Dependence of the band gap of AlN (zinc blende) on biaxial strain in the (111) plane

Calculations with PBE in ABINIT 10.8.3 locate the biaxial strain in the (111) plane that brings the band gap of AlN (zinc blende) to 3.131 eV, within 0.009 eV. Results are available solely for 0, +0.75, +1.5 and +2.25 %.

The search starts at 0 %, with 3.310 eV.

With the first run at the end of the range already too high, the remaining candidates lie on one side. Of these, +0.75 % comes next and gives 3.248 eV.

A straight line through the last two runs reaches the target at about +2.17 %, and the nearest available setting, +2.25 %, gives 3.126 eV.

This is within the tolerance of the target, and the search ends.